Which of 12 crystals of space group P-6m2 has a density of 3.91 g/cm³, within 0.30 g/cm³? To answer this, the density is computed for each candidate in turn, with PET-OMat-S in UPET. The following table gives the known mean atomic mass of every candidate.

| candidate | mean atomic mass (u) |
|---|---|
| Ir3Ru3W2 | 156 |
| Ca2Y2As2C | 60 |
| NbMo2N3 | 54 |
| ZnSnN2 | 53 |
| Ti2Co2SiGe | 52 |
| Al7Ag | 37 |
| TiCo6SiGe5 | 61 |
| HfSiN2 | 59 |
| NbV4MoC6 | 39 |
| FeNi9 | 58 |
| NiCu6Pt | 79 |
| Ru3Si2 | 72 |

Among crystals of space group P-6m2, earlier calculations indicate that those with a higher mean atomic mass generally also have a higher density, and the selection was made on this basis.

The search begins with ZnSnN2, which gives 6.63 g/cm³. The result lies above the target, so Al7Ag, whose mean atomic mass is lower at 37 u, is calculated next. It yields 3.71 g/cm³. Its value lies within the tolerance, and it is thus the crystal sought.